Below, 12 crystals of four elements are examined one at a time until one has an effective hole mass within 0.03 mₑ of 0.36 mₑ. Each effective hole mass is calculated with LDA in SIESTA 5.4.2. Earlier calculations give the band gap for every candidate, as shown in the following table.

\begin{tabular}{lrr}
\hline
candidate & structure & band gap (eV) \\
\hline
Al4TeSe2S & R3m & 0.626 \\
Al3Ga3Sb4As2 & C222 & 0.628 \\
ZnAlPS & R3m & 2.059 \\
MgZn2C3N6 & C2/m & 2.231 \\
ZnPb3Se2S2 & Cm & 0.650 \\
BaCa3Zr4O12 & P-42m & 3.692 \\
GaInSeS & Cm & 0.874 \\
TiSnPb2O6 & P4/mmm & 1.800 \\
Bi3SbBr4O4 & I4mm & 1.521 \\
AlGa2As2P & I-4m2 & 1.404 \\
BeCd2HgSe4 & Pmm2 & 0.461 \\
SrZrAl2O6 & I-42m & 2.778 \\
\hline
\end{tabular}

We rely on a trend seen in earlier results for crystals of four elements. Those with a larger band gap mostly have a larger effective hole mass.

1. The search begins with BaCa3Zr4O12, and the result is 0.94 mₑ.
2. The result lies above the target, so the search moves to a smaller band gap. SrZrAl2O6, at 2.778 eV, gives 0.97 mₑ.
3. With SrZrAl2O6 the value moved the wrong way, despite its band gap. Other factors matter too, and the search goes on. Since the result exceeds the target, the next choice is ZnAlPS, whose band gap of 2.059 eV is smaller. It yields 0.36 mₑ.

This is the crystal we were looking for, and the search ends here.